Target: a surface energy of 2.66 J/m², within 0.09 J/m². Candidates: 13 films with (11-20) faces. Method: r2SCAN in VASP, one calculation per candidate.

The table below shows each candidate's mean nearest-neighbour distance, as found in earlier calculations.

| candidate | crystal structure | film | mean nearest-neighbour distance (Å) |
|---|---|---|---|
| InAgSn(11-20) | P3m1 | 6.9 Å | 2.8102 |
| KBiS2(11-20) | R-3m | 8.3 Å | 2.7168 |
| Al2InSb3(11-20) | P3m1 | 8.9 Å | 2.6892 |
| NbN(11-20) | WC type | 8.8 Å | 2.1552 |
| AlAs(11-20) | wurtzite | 10.0 Å | 2.4287 |
| MgCdAsCl(11-20) | P3m1 | 6.6 Å | 2.4884 |
| ZrHfN2(11-20) | P-6m2 | 9.4 Å | 2.1702 |
| Ca2PI(11-20) | R-3m | 17.2 Å | 2.9303 |
| MnZnS2(11-20) | P3m1 | 5.8 Å | 2.3046 |
| KSn2AsBr2(11-20) | P-6m2 | 4.2 Å | 2.8722 |
| AlGa2In2P5(11-20) | R3m | 4.0 Å | 2.3449 |
| LuZnCuAs2(11-20) | P3m1 | 6.0 Å | 2.4938 |
| InAg2Au(11-20) | P3m1 | 4.5 Å | 2.7614 |

The choice is guided by a trend seen earlier for films with (11-20) faces: those with a larger mean nearest-neighbour distance tend to have a lower surface energy.

Candidate one is LuZnCuAs2(11-20), and it gives 1.00 J/m². Since the value falls short, we turn to NbN(11-20), with a smaller mean nearest-neighbour distance of 2.1552 Å. The result is 3.20 J/m². By a straight line through the two latest points, the target corresponds to a mean nearest-neighbour distance of about 2.2383 Å. We pick MnZnS2(11-20), at 2.3046 Å, and get 0.55 J/m². Joining the last two results with a straight line suggests a mean nearest-neighbour distance near 2.1856 Å. Among those left, ZrHfN2(11-20) is nearest with 2.1702 Å. It comes out at 2.62 J/m². That matches 2.66 J/m² closely enough, so this crystal is the one.